For SiC (zinc blende), which thickness of a hydrogen-capped film with (110) faces brings the ionisation energy to 5.228 eV, give or take 0.009 eV? We find out by running PBEsol in GPAW 26.7.0. For the structures, we relied on a prior relaxation with PBE. Keep in mind that the runs are limited to 4.6, 7.7, 10.8 and 13.9 Å.

The first run, at 10.8 Å, gives 5.059 eV.

That is too low, and one run cannot tell us which way to go, so we try 13.9 Å next. It gives 5.045 eV.

That step went the wrong way, so we try 7.7 Å, on the other side. It gives 5.096 eV.

Still short of the target, so we push on to 4.6 Å, which gives 5.230 eV.

That meets the target, so we stop after four runs.

The table below lists all the runs described above, in the order they were made.

```
thickness (Å)	ionisation energy (eV)
10.8	5.059
13.9	5.045
7.7	5.096
4.6	5.230
```